Finding the pressure at which K2Sn2Se5 (C2/c) reaches a target mean nearest-neighbour distance

Which pressure gives K2Sn2Se5 (C2/c) a mean nearest-neighbour distance of 2.674 Å, within 0.002 Å? Runs with PET-MAD-S 1.6 in UPET are carried out until this is settled. Calculations can be carried out only at the following settings: 0, 1.5, 3 and 4.5 GPa.

The run at 0 GPa serves as a starting point and gives 2.722 Å.

The value obtained so far is too high. Since pressure usually brings the atoms closer together, the next run uses 1.5 GPa, which gives 2.704 Å.

From the last two runs, a linear estimate gives about 4.0 GPa. The next run is made at 4.5 GPa, the setting closest to it, with the result 2.675 Å.

The result falls within the tolerance, and the search stops after three runs.